Runs with SevenNet-l3i5 in SevenNet 0.13.0 were used to locate the biaxial strain in the (001) plane at which the volume per atom of AlAgSe2 (I-42d) equals 25.385 Å³ to within 0.020 Å³. Runs are restricted to the following settings: -1, -0.5, 0, +0.5 and +1 %.

I started at -0.5 %, which gives 25.301 Å³. So far the value is too low. The next setting follows from the fact that stretching a crystal usually gives it more volume, which points to +0.5 %. Its result is 25.456 Å³.

Drawing a straight line through the last two results gives roughly +0.04 %. The next run is at 0 %, the nearest available setting, and gives 25.379 Å³. That is within the tolerance, so the search stops here.